Biaxial strain in the (110) plane needed for a chosen in-plane stress in CuCl (zinc blende)

Which biaxial strain in the (110) plane brings the in-plane stress of CuCl (zinc blende) to 0.9 GPa? We accept results within 0.1 GPa. Each run is done with VASP 6.6.1 at the PBE level. The list of possible settings is fixed: -1.5, -0.75, +0.75 and +1.5 %. Runs at other settings are not possible.

The first run, at -1.5 %, gives -0.9 GPa. The last result is too low. The relevant physics is that more stretching needs more tensile stress. +0.75 % lies on the side this suggests. Its result is 0.4 GPa. A straight line through the last two runs reaches the target at about +1.62 %. The nearest available setting is +1.5 %, which gives 0.9 GPa. This matches 0.9 GPa within the tolerance. No further runs are needed.

All runs from this page are collected here. They appear in the order they were made.

| strain (%) | in-plane stress (GPa) |
|---|---|
| -1.5 | -0.9 |
| 0.75 | 0.4 |
| 1.5 | 0.9 |